Which of 10 crystals of three elements has a density of 7.919 g/cm³, within 0.200 g/cm³? The density is calculated with PET-OMat-S in UPET 0.3.1, one candidate at a time. The mean atomic mass of every candidate is known beforehand:

```
candidate,structure,mean atomic mass (u)
MnAl2Ni,P4/mmm,42
OsAsP,P2_12_12,99
ZrNbC2,R-3m,52
Mn2Fe2Ni,Fmm2,56
AlFe2Mo,Heusler,59
Ti5Al10Mo,P4mm,38
Ti2HgSn,Pmmm,104
Ti3Cu2Mo,P-3m1,61
TiWN2,P-3m1,65
Ta2CN,Imm2,97
```

In crystals of three elements, as earlier results show, the density mostly rises with the mean atomic mass: a higher mean atomic mass goes with a higher density. This guides the search.

1. The search starts with ZrNbC2, which gives 7.104 g/cm³.
2. Too low. The search moves to a higher mean atomic mass and takes AlFe2Mo (59 u). Its result is 7.812 g/cm³.

The result meets the target value 7.919 g/cm³. This crystal is the one sought, found after two runs.